The goal is the strain along [010] under uniaxial stress that brings the uniaxial stress of LaLuO3 (Pnma) to -2.8 GPa, with a tolerance of 0.5 GPa. The runs use PBE in VASP 6.6.1. The available runs cover -3, -1.5, +1.5 and +3 % and no other settings.

We start at +1.5 % and obtain 2.2 GPa. The current result is too high, and more stretching needs more tensile stress. The next run therefore uses -3 % and yields -5.2 GPa.

A straight line through the last two runs reaches the target at about -1.5 %. The nearest available setting is -1.5 %, which gives -2.5 GPa. This lies within the tolerance of the target, so the search ends here.

All runs described above appear in the table below, in the order in which they ran.

| strain (%) | uniaxial stress (GPa) |
|---|---|
| 1.5 | 2.2 |
| -3 | -5.2 |
| -1.5 | -2.5 |